**Tuning the mean nearest-neighbour distance of SnAs (rock salt) by share of As replaced by Sb**

Calculations with PBE in GPAW serve to establish the share of As replaced by Sb at which SnAs (rock salt) attains a mean nearest-neighbour distance of 2.8995 Å, within 0.0010 Å. The available runs are restricted to the settings 0, 33.3, 66.7 and 100 %.

The initial run is made at 100 % and gives 3.0837 Å.

Because the initial run was made at the extreme setting and its value was too high, the search could continue in one direction only. At 33.3 % the value is 2.8992 Å.

This lies within the tolerance, and the search is complete after two runs.